### Tuning the density of ZnCdSeS (P3m1) through the pressure

Which pressure gives ZnCdSeS (P3m1) a density of 5.356 g/cm³? We accept any result within 0.020 g/cm³. To find out, we run MACE-MPA-0+D3(BJ) calculations in MACE. Only the following settings can be chosen for a run: 0, 2, 4 and 6 GPa.

At 0 GPa, the first calculation yields 5.038 g/cm³. The current value is too low. Here the physics helps, since pressure raises the density. The next setting is therefore 4 GPa. It gives 5.356 g/cm³. This value lies within the tolerance. The search ends after two runs.